At which pressure does the density of FeNiP2Br2 (Pm) reach 6.076 g/cm³, within 0.030 g/cm³? We answer this with PBEsol calculations in VASP 6.6.1. Settings available for runs: 0, 3, 6 and 9 GPa. Intermediate values are not covered.

Starting at 0 GPa, the result is 5.573 g/cm³.

The current result is too low, and pressure raises the density. The search therefore moves to 6 GPa and obtains 5.949 g/cm³.

A straight line through the last two runs reaches the target at about 8.0 GPa. The nearest available setting is 9 GPa, which gives 6.097 g/cm³.

This is within the tolerance, so the search ends.

For reference, the runs described above are listed here in order of execution.

\begin{tabular}{lr}
\hline
pressure (GPa) & density (g/cm³) \\
\hline
0 & 5.573 \\
6 & 5.949 \\
9 & 6.097 \\
\hline
\end{tabular}